# Finding the strain along [0001] under uniaxial stress that gives Ti5Ge3 (P6_3/mcm) a target mean nearest-neighbour distance

Which strain along [0001] under uniaxial stress brings the mean nearest-neighbour distance of Ti5Ge3 (P6_3/mcm) to 2.5607 Å, within 0.0010 Å? The answer is sought with PBEsol in Quantum ESPRESSO 7.5. Calculations are available only at the following settings: -3, -1.5, 0, +1.5 and +3 %.

The first run, at 0 %, gives 2.5675 Å. So far the result is too high. It is known that stretching a crystal usually moves its atoms apart. The search therefore continues with -3 % and obtains 2.5556 Å.

The linear estimate from the last two runs is about -1.7 %. We take -1.5 %, the nearest setting available, and obtain 2.5612 Å. That falls within the tolerance, which ends the search. It took three runs in total.

The runs described above are gathered here, with the earliest first.

\begin{tabular}{lr}
\hline
strain (\%) & mean nearest-neighbour distance (Å) \\
\hline
0 & 2.5675 \\
-3 & 2.5556 \\
-1.5 & 2.5612 \\
\hline
\end{tabular}